Search over pressure for a target minimum direct gap of Ba2LaTaO6 (Pmm2)

The aim was to find the pressure at which the minimum direct gap of Ba2LaTaO6 (Pmm2) reached 3.12 eV, within 0.06 eV. This was determined by calculations with mBJ in VASP. These calculations were performed on structures relaxed in advance with PBEsol. Only the settings 0, 2, 4 and 8 GPa were accessible to the calculations.

A first calculation was carried out at 0 GPa and gave 4.36 eV. Because the opening run sat at an extreme of the range and its result exceeded the target, the search continued from the one side left open. Setting 4 GPa was tried next and yielded 3.83 eV. A linear estimate from the last two runs placed the target near 9.4 GPa. The run was made at the closest available setting, 8 GPa, and gave 3.15 eV. The value was within the tolerance, so the search concluded after three runs.